Target: Fermi velocity of Rh (fcc) equal to 6.204 ×10⁵ m/s ± 0.020 ×10⁵ m/s, varying the biaxial strain in the (001) plane. Method: PBEsol, run in the unnamed plane-wave code. Calculations are available only at the following settings: -1.6, -0.8, 0, +0.8 and +1.6 %.

The first run, at −1.6 %, gives 6.314 ×10⁵ m/s. An extreme setting was used first and gave a value above the target. The search is thus confined to the settings on the opposite side, of which 0 % is taken next. It yields 6.201 ×10⁵ m/s. The result lies within the tolerance, so the search ends here. By interpolation, the setting for exactly 6.204 ×10⁵ m/s is about −0.042 %.